**Determination of the strain along [100] under uniaxial stress at which Al2GaAs3 (Imm2) attains a prescribed density**

The aim is to find the strain along [100] under uniaxial stress that brings the density of Al2GaAs3 (Imm2) to 4.221 g/cm³, within 0.004 g/cm³. This is done by a sequence of calculations with PBEsol in GPAW 26.7.0. The settings open to calculation are restricted to -3.6, -2.4, -1.2 and 0 %.

A first calculation is made at −2.4 %, giving 4.247 g/cm³.

Because the current result is too high and stretching a crystal usually lowers its density, the search proceeds to −1.2 %. The value found there is 4.220 g/cm³. With this result the target of 4.221 g/cm³ is reached within the tolerance, and the search is ended.